We want to know at which share of Ge replaced by Ti the mean nearest-neighbour distance of Ge2N2O (Cmc2_1) comes to 1.798 Å, give or take 0.002 Å. The calculations were done with PBEsol in the unnamed plane-wave code. Keep in mind that we can run it at 0, 25, 50, 75 and 100 %, and at no other setting.

I started at 75 %, which gave 1.817 Å. This is above the target, but a single run doesn't show which way to move. A second run at 100 % gave 1.841 Å. Going by a straight line through the last two points, the target should be reached near 55 %. The nearest available setting, 50 %, gave 1.802 Å.

Since the last step helped but didn't go far enough, I continued to 0 %. The result was 1.791 Å. The linear estimate from the two latest runs is about 32 %. At 25 %, the nearest setting available, the result was 1.797 Å. That meets the target within the tolerance, so there was no need to go further. In all, the search used five runs.

The runs described so far are listed below in the order they were made.

| share replaced (%) | mean nearest-neighbour distance (Å) |
|---|---|
| 75 | 1.817 |
| 100 | 1.841 |
| 50 | 1.802 |
| 0 | 1.791 |
| 25 | 1.797 |